Matching a desired density within a set of crystals that contain copper

Among 8 crystals that contain copper, I looked for one with a density of 5.478 g/cm³ within 0.200 g/cm³, calculating the density with PBE in VASP 6.6.1 for one candidate at a time. The mean atomic mass of each candidate is already known and is listed in the table below.

| candidate | structure | mean atomic mass (u) |
|---|---|---|
| NiCuAg4Sn2 | Pm | 99 |
| Mg3CuO4 | C2/m | 25 |
| ZrCu | Cm | 77 |
| InCu3AuBi | P-6m2 | 119 |
| Al4Co2NiCuRu4 | C2/m | 63 |
| In2Cu2TeSe2S | C2 | 84 |
| AlCu | P4/mmm | 45 |
| CuBiH4 | R-3m | 46 |

For crystals that contain copper, previous results indicate that the density is mostly higher when the mean atomic mass is higher. This guided my selection.

I started the search with InCu3AuBi, whose density came out as 10.474 g/cm³. That is too high. Moving to a lower mean atomic mass, I calculated AlCu, whose mean atomic mass is 45 u, and found 5.533 g/cm³. This agrees with 5.478 g/cm³ within the tolerance, so no further candidates needed to be examined.